Question: at which biaxial strain in the (001) plane does the mean nearest-neighbour distance of Ga2O3 (C2/m) reach 1.8941 Å, within 0.0010 Å? Calculations with PBE in VASP answer it. We can run at -2, -1, 0, +1 and +2 % only.

The search starts at +2 %, which gives 1.8986 Å. Because stretching a crystal usually moves its atoms apart, a value that is too high points to 0 % as the next setting. It gives 1.8898 Å. A straight line through the last two runs reaches the target at about +1.0 %. The nearest available setting, +1 %, gives 1.8940 Å. The result is within tolerance, which ends the search after three runs.